Which of the crystals of three elements has the wanted c-axis phonon-limited resistivity at 300 K?

This example searches among 10 crystals of three elements. The goal is a c-axis phonon-limited resistivity at 300 K of 31.55 μΩ cm, within 1.00 μΩ cm. Each run calculates one candidate with PBEsol in the unnamed code.

Each candidate's Drude plasma energy is known from earlier calculations and is shown in the table.

```
candidate          Drude plasma energy (eV)
LuRu2Si2 (I4/mmm)                       4.7
HfNbC2 (R-3m)                           5.7
InCu2Sn (P-6m2)                         7.9
LaNi2P2 (I4/mmm)                        4.0
ZrHfB2 (P4/mmm)                         6.9
Hf2AlCu (P4/mmm)                        4.2
TaAl2Rh (P4/mmm)                        5.3
TaAl2Cu (P4/mmm)                        5.0
NbAlC2 (P3m1)                           2.6
AlGaNi2 (P4/mmm)                        7.2
```

To choose, we look at earlier results for crystals of three elements. There, a lower c-axis phonon-limited resistivity at 300 K mostly goes with a higher Drude plasma energy.

We start with ZrHfB2. The result is 9.60 μΩ cm. The value is below the target. The next candidate should have a lower Drude plasma energy. We take LuRu2Si2, whose Drude plasma energy is 4.7 eV. The result is 12.42 μΩ cm. This is too low. So we pick a crystal with a lower Drude plasma energy: NbAlC2, with 2.6 eV. It gives 44.99 μΩ cm. The last two results define a straight line. On it, the target falls at a Drude plasma energy of about 3.5 eV. LaNi2P2 comes closest, with 4.0 eV, and gives 17.10 μΩ cm. After four runs, the search ends without a match for 31.55 μΩ cm. The Drude plasma energy we need lies between 2.6 eV and 4.0 eV. This follows from the results and the rule that guided the search. No untried candidate lies in that window. The closest value we found was 44.99 μΩ cm, for NbAlC2.